## TaNbV2O8 (C2/m): choice of biaxial strain in the (100) plane for a target density

The target is a density of 6.49 g/cm³ for TaNbV2O8 (C2/m), with a tolerance of 0.01 g/cm³. The setting varied is biaxial strain in the (100) plane. Each run is an LDA calculation in VASP 6.6.1. The settings that can be computed are -3, -1.5, 0, +1.5 and +3 %.

The search starts at 0 %. The result there is 6.60 g/cm³. The value so far is too high. It is known that stretching a crystal usually lowers its density. The next setting is therefore +3 %. It gives 6.49 g/cm³. That is within the allowed distance from 6.49 g/cm³. The search is complete.